**Selecting from films that contain oxygen on the basis of ionisation energy**

One at a time, 13 films that contain oxygen are calculated with PBE in VASP 6.6.1 until one shows an ionisation energy of 6.28 eV, within 0.10 eV. Listed below is the band gap of each candidate, taken from earlier calculations.

| candidate | crystal structure | film | band gap (eV) |
|---|---|---|---|
| MgGeO3(001) | C2/m | 22.9 Å | 1.41 |
| MgO(110) | zinc blende | 21.2 Å | 2.87 |
| MgWO4(010) | P2/c | 11.5 Å | 3.52 |
| KClO4(001) | – | 7 Å, O at the surface | 5.43 |
| CeO2(111) | fluorite | 9.5 Å | 1.81 |
| LuNbO4(001) | P2/c | 5.2 Å | 3.90 |
| Ga3InO6(0001) | – | 9 Å, In at the surface | 1.66 |
| CdMoSnO6(11-20) | P312 | 8.0 Å | 1.59 |
| HfGeO4(100) | I-4m2 | 5.8 Å | 2.40 |
| AlGaO3(001) | C2/m | 5.6 Å | 1.71 |
| CaTiTeO2(11-20) | P3m1 | 7.3 Å | 0.83 |
| YZnAsO(100) | P4/nmm | 4.0 Å | 1.02 |
| Li2CO3(001) | C2/c | 8.7 Å | 5.01 |

The choice is guided by earlier results for films that contain oxygen: in these, a larger band gap mostly comes with a higher ionisation energy. To begin with, KClO4(001) is calculated and yields 7.46 eV. Too high a result calls for a smaller band gap, and LuNbO4(001), with 3.90 eV, gives 7.37 eV. With the result above the target, HfGeO4(100) is chosen for its smaller band gap of 2.40 eV. It gives 6.41 eV. Linear estimation from the last two results suggests a band gap of about 2.20 eV. Nearest among those left is CeO2(111), with 1.81 eV, which gives 6.30 eV. The crystal thus meets the target within the tolerance, and the search ended.